Tuning the pressure to reach a chosen volume per atom in InS (I4/mmm)

Which pressure brings the volume per atom of InS (I4/mmm) to 22.19 Å³? We accept anything within 0.02 Å³. To find out, we run r2SCAN in VASP 6.6.1. The catch is that runs exist for 0, 0.5, 1 and 1.5 GPa and for nothing in between.

At 0 GPa, the first run gives 22.36 Å³. The value came out too high. What we know is that pressure lowers the volume per atom. So 0.5 GPa is the sensible next step. It gives 22.19 Å³. This is close enough to 22.19 Å³. We are done, after two runs.